### The strain along [100] under uniaxial stress at which Zn2Hg2TeSe3 (Pm) reaches a given density

Using LDA in SIESTA 5.4.2, we look for the strain along [100] under uniaxial stress that gives Zn2Hg2TeSe3 (Pm) a density of 7.060 g/cm³, within 0.004 g/cm³. Calculations are available only at the following settings: -2.4, -1.2, 0, +1.2 and +2.4 %.

The first run, at +1.2 %, gives 6.997 g/cm³. It helps here to recall that stretching a crystal usually lowers its density. The value obtained so far is too low, so the next run uses -1.2 %, on the side this indicates, and yields 7.040 g/cm³. A straight line through the last two runs reaches the target at about -2.3 %. The nearest setting available is -2.4 %, which gives 7.063 g/cm³. This lies within the tolerance of the target, so the search ends after three runs.